### A worked example: the c-axis lattice thermal conductivity at 300 K of BP (zinc blende) as a function of the biaxial strain in the (001) plane

Using PBEsol in GPAW, we will search for the biaxial strain in the (001) plane at which the c-axis lattice thermal conductivity at 300 K of BP (zinc blende) comes to 570 W/(m K), allowing a deviation of 10 W/(m K). You cannot pick any value you like here. Runs are possible at -2.4, -1.2, +1.2 and +2.4 %, and at no other settings.

To begin, a run at +2.4 % yields 395 W/(m K). With the first run at the end of the range and its value too low, the settings on one side are all that is left. The run with -1.2 % gives 572 W/(m K). Since this lies within the tolerance, no further runs are needed. If we interpolate between the runs, the setting for exactly 570 W/(m K) comes out at about -1.16 %.